The goal was to identify which of 12 crystals that contain cadmium has a formation energy of −0.7196 eV/atom to within 0.0700 eV/atom. For this purpose, the formation energy was calculated with PBEsol in Quantum ESPRESSO, one candidate after another.

As a guide to the search, the table below lists the mean atomic mass of each candidate, which is already known.

```
candidate     structure  mean atomic mass (u)
MgCd4Se5          I-4m2                 86.88
VInCd2O6           C2/m                 48.66
CdFeTeO            Pmmm                 77.96
Cs2Cd2Br3Cl3       R-3m                 83.67
CdCu4S5             R3m                 52.69
MgBeCdS3           P3m1                 40.32
Cd2TeSe           P-4m2                107.85
Ca2Cd2SO3        P4/mmm                 48.13
Ga2CdO4          spinel                 45.12
Mn2CdNiSb2          R3m                 87.42
MgCd6O7            C2/m                 57.91
BeCd2SeS2          Imm2                 62.82
```

Earlier results for crystals that contain cadmium link a higher mean atomic mass to a higher formation energy in most cases, and this tendency served as a guide in choosing among them.

1. The first candidate, MgCd6O7, gives a formation energy of −1.2771 eV/atom.
2. This is below the target, so we turned to a crystal with a higher mean atomic mass, namely CdFeTeO (77.96 u), which gives 0.0964 eV/atom.
3. Going by a linear estimate through the last two results, the target lies at a mean atomic mass near 66.05 u. Among the remaining crystals, BeCd2SeS2 is closest with 62.82 u, and it gives −0.7038 eV/atom.

The crystal thus meets the target of −0.7196 eV/atom within the tolerance and is the one the search was aimed at.